For MoSe2 (P6_3/mmc), we look for the biaxial strain in the (0001) plane that brings the in-plane stress to −2.18 GPa, to within 0.40 GPa, using MACE-MPA-0+D3(BJ) calculations in MACE. The available settings are limited to -2, -1, +1 and +2 %.

The first run, at −2 %, gives −4.66 GPa. The value so far is too low. Since more stretching needs more tensile stress, the next run uses +1 %, which gives 1.90 GPa. The last two runs, joined by a straight line, suggest about −0.9 %. At −1 %, the nearest setting on offer, the result is −2.20 GPa. This result is within tolerance, and the search is done.